The band gap of ZrSi3O8 (Fmm2) as a function of share of Si replaced by Sn

To pin down the share of Si replaced by Sn at which ZrSi3O8 (Fmm2) had a band gap of 4.889 eV, within 0.100 eV, a series of PBE runs was made in VASP. Only a fixed set of settings was available for the simulations: 0, 33.3, 66.7 and 100 %.

At 100 %, the starting point, the result was 2.558 eV. Since the first run, at one end of the settings, had landed too low, the remaining candidates all lay on one side of it. The calculation at 66.7 % followed and returned 2.966 eV.

That step went the right way but not far enough, so the next run was at 0 %, further on. It gave 4.825 eV. This result fell within the tolerance, so no further runs were needed. In all, the search took three runs.